At which thickness of a film with (0001) faces does the mean nearest-neighbour distance of Co (P6_3/mmc) come to 2.486 Å, within 0.001 Å? We determine this with EAM in LAMMPS 22 Jul 2025. Only the settings 6.1, 10.1, 14.1 and 18.2 Å are open to calculation.

Our first run uses 14.1 Å and returns 2.481 Å. The result falls short of the target, but one run alone does not indicate the direction. A second run at 10.1 Å gives 2.474 Å. This moves away from the target, so the next run lies on the other side, at 18.2 Å. It gives 2.486 Å. The value falls within the tolerance, and the search concludes here.